Reaching a target band gap in AlInAsP (Pmm2) by varying the biaxial strain in the (001) plane

The task is to find the biaxial strain in the (001) plane that brings the band gap of AlInAsP (Pmm2) to 0.66 eV, within 0.02 eV. Each run is a PBEsol calculation in VASP. Only the settings -4.5, -3, -1.5 and 0 % are open to us.

First run: at 0 %, the result is 1.03 eV.

The first run used an extreme setting. Its value is too high. Only settings on one side remain. The next run uses -1.5 %. It gives 0.95 eV.

We moved in the right direction, but too little. The next setting, -3 %, goes further. The result is 0.81 eV.

Draw a straight line through the last two results. It meets the target near -4.6 %. We run the nearest setting, -4.5 %, and get 0.66 eV.

That result is close enough to the target of 0.66 eV. The search stops here.

All runs so far are collected below in the order in which they were carried out.

\begin{tabular}{lr}
\hline
strain (\%) & band gap (eV) \\
\hline
0 & 1.03 \\
-1.5 & 0.95 \\
-3 & 0.81 \\
-4.5 & 0.66 \\
\hline
\end{tabular}